# Search among crystals of space group C2 for a target minimum direct gap

Among 9 crystals of space group C2, one with a minimum direct gap of 1.9 eV ± 0.1 eV is to be found. PBE calculations in GPAW are made for one candidate at a time. Values of volume per atom, known for each candidate from previous calculations, are summarised in the following table.

```
candidate    volume per atom (Å³)
CdHg5Se6                     28.6
ZnAl2P2I2                    28.5
Al3BiAs2O12                  15.3
Hf3Ge3N8                     12.8
Te5Se                        33.5
LaYTa2O8                     13.3
Zn2GeP2I2                    28.3
CdHg5Te6                     33.2
Ge4Se5S3                     27.9
```

Previous calculations on crystals of space group C2 mostly show a smaller minimum direct gap for those with a larger volume per atom. The search was guided accordingly.

1. First, CdHg5Te6 is tried, giving 0.7 eV.
2. The value lies below the target, and a candidate with a smaller volume per atom is taken: Ge4Se5S3 (27.9 Å³), which gives 1.9 eV.

The target of 1.9 eV is met within the tolerance, so this crystal is the one that was looked for.